### Setting pressure to reach a chosen lattice parameter a in TiMnO3 (R3c)

For TiMnO3 (R3c), the question is which pressure yields a lattice parameter a of 5.0502 Å, within 0.0070 Å. The answer is sought through PBEsol calculations performed with VASP 6.6.1. Results can be obtained at 0, 2, 4 and 8 GPa. Intermediate or additional settings are not available.

At 0 GPa, the initial calculation yields 5.1025 Å. At this stage the result is too high. It is known that pressure usually shortens the lattice parameters. The search therefore moves to 4 GPa, where the value is 5.0675 Å.

The direction was correct, though the step was too small. At 8 GPa, further on, the value is 5.0344 Å. Between 4 GPa and 8 GPa, two neighbouring settings, the result passes through the target of 5.0502 Å. Neither setting, however, gives a value within the tolerance, so the search finds no match. The nearest value is 5.0344 Å, obtained with 8 GPa. Interpolating linearly gives an estimate of about 6.1 GPa for the target.